# Finding the pressure that gives CdCu2SnSe4 (I-42m) a chosen lattice parameter a

We look for the pressure that brings the lattice parameter a of CdCu2SnSe4 (I-42m) to 5.84 Å, allowing a tolerance of 0.01 Å. The calculations use PET-OMat-S in UPET. Calculations are available only at 0, 1, 2 and 4 GPa, so the answer has to be one of these settings.

The first run, at 0 GPa, gives 5.90 Å. With the value too high, the relevant fact is that pressure usually shortens the lattice parameters. Accordingly the next run uses 1 GPa, giving 5.87 Å. Drawing a straight line through the last two results, we expect the target near 2.0 GPa. We therefore run at 2 GPa, the closest available setting, and obtain 5.84 Å. This lies within the tolerance, so 5.84 Å counts as reached after three runs in total.